We search for the biaxial strain in the (0001) plane that brings the band gap of In3GeSbSe7 (P3m1) to 1.113 eV ± 0.006 eV. All runs use PBE0 in VASP. The geometries used here come from a prior rVV10 relaxation. Runs are possible only at -2.25, -1.5, -0.75 and 0 %.

At -2.25 %, the first run gives 1.058 eV. The starting setting was at the edge of the range, and its value is too low. So the search can only move one way. Next is -0.75 %, with a result of 1.127 eV. Next is -1.5 %, which lies between -2.25 % and -0.75 %, where the target is bracketed. It gives 1.096 eV. The target of 1.113 eV lies between the results for -1.5 % and -0.75 %, which are neighbouring settings. Neither result is within the tolerance. The closest is -0.75 %, with 1.127 eV. A straight line between the two results reaches the target at about -1.09 %.